At which shear strain between [0001] and [11-20] does the band gap of Al4C3 (R-3m) come to 2.040 eV, within 0.010 eV? I answered this with HSE06 calculations in the unnamed plane-wave code. The settings are limited to 0, +1.8, +3.6 and +5.4 %, so any run has to use one of them.

I started at +1.8 %, which gave 2.122 eV. The result lies above the target, but one run says nothing about the direction, so I added a run at +3.6 %. That gave 2.074 eV. The last two runs put the target at about +4.9 % on a straight line. At +5.4 %, the nearest available setting, I got 2.019 eV. This search ended without a match. +3.6 % and +5.4 % are next to each other among the available settings, and their results enclose 2.040 eV, yet both fall outside the tolerance. I record +5.4 % as the closest, with 2.019 eV. Interpolating linearly between them puts the target at about +4.7 %.